Calculations with r2SCAN in VASP are used to find which of 8 crystals of space group C2/m has a Fermi velocity of 10.3 ×10⁵ m/s to within 0.4 ×10⁵ m/s, treating one candidate at a time.

The table below lists the mean nearest-neighbour distance of each candidate, as obtained in earlier calculations.

```
candidate	mean nearest-neighbour distance (Å)
AlGa	2.80
MnFe3	2.42
CoSi	2.31
Ta2I	2.73
S	2.25
InAg	2.85
ZrNbRe2	2.77
InAgSb2	2.98
```

For crystals of space group C2/m, the Fermi velocity is mostly higher where the mean nearest-neighbour distance is larger, according to earlier results. This relation informs the selection.

The first calculation concerns AlGa. Its Fermi velocity comes out at 13.4 ×10⁵ m/s.

Since the value exceeds the target, the next candidate should have a smaller mean nearest-neighbour distance. The calculation for Ta2I, whose mean nearest-neighbour distance is 2.73 Å, gives 3.9 ×10⁵ m/s.

On a linear estimate from the last two results, the target corresponds to a mean nearest-neighbour distance of about 2.78 Å. The nearest remaining candidate is ZrNbRe2, with 2.77 Å. It gives 6.3 ×10⁵ m/s.

This concludes the search without a suitable crystal. The computed values, read together with the search rule, indicate that the wanted mean nearest-neighbour distance lies between 2.77 Å and 2.80 Å. The list of untried candidates contains none in that range. The nearest result was 13.4 ×10⁵ m/s, found for AlGa.